There are 9 candidates, all crystals of space group Imm2 that contain phosphorus. The goal is a band gap of 2.21 eV, with a tolerance of 0.06 eV. Calculations use mBJ in VASP 6.6.1, one crystal at a time. The geometries are r2SCAN-relaxed.

The table below gives the known mean atomic mass of each candidate.

| candidate | mean atomic mass (u) |
|---|---|
| Ga2InP3 | 57.9 |
| B3PN2 | 15.2 |
| B3As2P | 35.5 |
| In3AsP2 | 80.2 |
| In3SbP2 | 88.0 |
| AlIn2P3 | 58.3 |
| TaNbP2 | 84.0 |
| Al2InP3 | 43.6 |
| GaIn2P3 | 65.4 |

For crystals of space group Imm2 that contain phosphorus, mean atomic mass and band gap tend to move in opposite directions. Earlier results show a higher mean atomic mass mostly paired with a smaller band gap. This steers the choice. The first candidate is Al2InP3. Its band gap comes out at 2.28 eV. The result is too high. Next is Ga2InP3, with a higher mean atomic mass (57.9 u). It gives 2.25 eV. This is the crystal sought. The search ends.